Among 16 crystals that contain aluminium, the one with an elastic constant C11 of 169 GPa, within 10 GPa, was sought by calculating one candidate after another with PET-OMat-S in UPET. Earlier calculations give the formation energy of every candidate, and these values are collected in the following table.

```
candidate   structure  formation energy (eV/atom)
Al2CoPt        P4/mmm                      -0.766
CrAl5            R-3c                      -0.095
AlGaPt           R-3m                      -0.745
Al5SbAs3P         R3m                      -0.407
Al2CdS4        spinel                      -0.960
Al2GaN3         I-4m2                      -1.133
Al3GaInP5         R3m                      -0.487
Ti2AlAg        I4/mmm                      -0.170
AlCuPt           P3m1                      -0.363
Al4Pt3Rh           R3                      -1.033
Zn3Al5Au4       P-42m                      -0.319
Al4CoPtRu2     P4/mmm                      -0.753
Ti5Al10Mo        P4mm                      -0.387
AlGa2In3P6       P3m1                      -0.325
TaMnAlRh        F-43m                      -0.571
Al5Ga2InN8      P-42m                      -1.001
```

The choice of candidates was guided by a trend seen earlier for crystals that contain aluminium: where the formation energy is higher, the elastic constant C11 is mostly lower. The search begins with Ti2AlAg, which gives an elastic constant C11 of 141 GPa. As the result falls short of the target, Zn3Al5Au4, with a lower formation energy of -0.319 eV/atom, is calculated next and gives 94 GPa. The value for Zn3Al5Au4 runs counter to the rule of thumb and moves away from the target, so the formation energy alone does not settle the matter, and the search continues. Being too low, the result leads to TaMnAlRh, a candidate with a lower formation energy of -0.571 eV/atom. Its calculation gives 374 GPa. From a straight line through the last two results, the target should lie at a formation energy of about -0.386 eV/atom. Among the remaining crystals, Ti5Al10Mo, at -0.387 eV/atom, is closest and gives 164 GPa. This is the crystal the search was looking for, so no further candidates were examined.